The task is to find, among 12 crystals of three elements, one with an effective hole mass within 0.09 mₑ of 3.33 mₑ. Each candidate requires a separate r2SCAN calculation in GPAW. Earlier calculations give the following values of minimum direct gap for the candidates.

| candidate | minimum direct gap (eV) |
|---|---|
| AlGa4As5 (R3m) | 1.13 |
| NaAsF4 (R-3m) | 4.28 |
| Zn2CdTe3 (Cmc2_1) | 1.58 |
| TiSiO4 (I4_1md) | 2.08 |
| K2TeBr6 (Fm-3m) | 2.38 |
| PbTiO3 (cubic perovskite) | 1.93 |
| InAg7O4 (R-3m) | 0.89 |
| Ga4InAs5 (I-4) | 0.74 |
| Hf2N2O (C2/c) | 2.55 |
| Ag3SI (R3) | 1.40 |
| HfSnC2 (P-4m2) | 1.38 |
| YNbO4 (Cmmm) | 2.90 |

In earlier results for crystals of three elements, the effective hole mass mostly rises with the minimum direct gap: a larger minimum direct gap goes with a larger effective hole mass. The candidates are chosen accordingly.

Run 1: Ag3SI, 1.17 mₑ.

Too low. Next: YNbO4, with a larger minimum direct gap (2.90 eV). Result: 2.28 mₑ.

The value is below the target, which calls for a larger minimum direct gap. NaAsF4, at 4.28 eV, gives 3.39 mₑ.

With this result the crystal matches the target of 3.33 mₑ within the tolerance, and the search stops.